## A crystal with a target density of states near the Fermi level among films that contain tantalum

I looked for a crystal among 10 films that contain tantalum with a density of states near the Fermi level of 0.94 states/eV per atom within 0.03 states/eV per atom, calculating one candidate at a time with PBEsol in the unnamed plane-wave code. For each candidate, the mean nearest-neighbour distance is known from previous calculations:

| candidate | crystal structure | film | mean nearest-neighbour distance (Å) |
|---|---|---|---|
| TaNbAsP(010) | Imm2 | 6.8 Å | 2.4985 |
| TaVC2(110) | P4/mmm | 10.8 Å | 2.0842 |
| Ta4W(100) | I4/m | 10.9 Å | 2.7219 |
| Ta2NbSi2Ge4(001) | C222 | 13.4 Å | 2.6101 |
| Ta2Si(100) | I4/mcm | 9.2 Å | 2.5823 |
| TiTaSi2Ge2(100) | C2 | 4.2 Å | 2.5357 |
| ZrTa2C3(11-20) | P-3m1 | 9.6 Å | 2.1687 |
| TaW2Si6(100) | C2/m | 7.9 Å | 2.5491 |
| Ta4WMo5(110) | P4/mmm | 4.5 Å | 2.6071 |
| TiTaWC3(11-20) | P3m1 | 9.2 Å | 2.0938 |

Among films that contain tantalum, a larger mean nearest-neighbour distance has mostly gone with a higher density of states near the Fermi level in earlier results. That guided the choice here.

First candidate: Ta4WMo5(110), giving 1.36 states/eV per atom. The result is above the target, so I took ZrTa2C3(11-20), with a smaller mean nearest-neighbour distance of 2.1687 Å. It gives 0.35 states/eV per atom. A linear estimate through the last two results puts the mean nearest-neighbour distance at about 2.4248 Å. The nearest remaining crystal, TaNbAsP(010) at 2.4985 Å, gives 0.57 states/eV per atom. The result is below the target, so I took Ta2Si(100), with a larger mean nearest-neighbour distance of 2.5823 Å. It gives 0.87 states/eV per atom. The search is finished without a match. Going by the results so far and the rule that guided the search, the mean nearest-neighbour distance of the wanted crystal should lie between 2.5823 Å and 2.6071 Å, and none of the untried candidates lies in that range. The closest result was that of Ta2Si(100), at 0.87 states/eV per atom. This took four runs in total.